In this example, the biaxial strain in the (001) plane is sought at which the strain normal to the plane of Ta (bcc) reaches 1.651 %, within 0.200 %. The question is answered by calculations with CHGNet 0.3.0 in the chgnet package. The choice of settings is limited, since a run can be set up only at -1, -0.5, +0.5 and +1 %.

The first run is made at -0.5 %, and a value of 0.830 % is obtained. The result obtained so far is too low. This can be corrected by using the fact that a crystal that is stretched in a plane usually gets thinner across it. On that basis -1 % is chosen, giving 1.643 %. This is within the tolerance, so the search is complete.